# Adjustment of the lattice parameter c of NbS (NiAs type) through the pressure

The aim is to identify the pressure for which the lattice parameter c of NbS (NiAs type) equals 6.5544 Å to within 0.0030 Å. This is addressed by calculations with the unnamed plane-wave code at the HSE06 level. The settings accessible to the calculations are restricted to 0, 2.5, 5 and 7.5 GPa.

The initial run is performed at 0 GPa and gives 6.5908 Å. Because pressure usually shortens the lattice parameters, and the current value is too high, the search was moved to 2.5 GPa. There, 6.5728 Å was obtained.

A linear estimate from the last two runs places the target at about 5.1 GPa. The calculation is therefore performed at 5 GPa, the closest available setting, and yields 6.5561 Å. Since the deviation from 6.5544 Å is within the tolerance, this setting was accepted and the search was terminated after three runs.

The runs are summarized below in chronological order.

| pressure (GPa) | c (Å) |
|---|---|
| 0 | 6.5908 |
| 2.5 | 6.5728 |
| 5 | 6.5561 |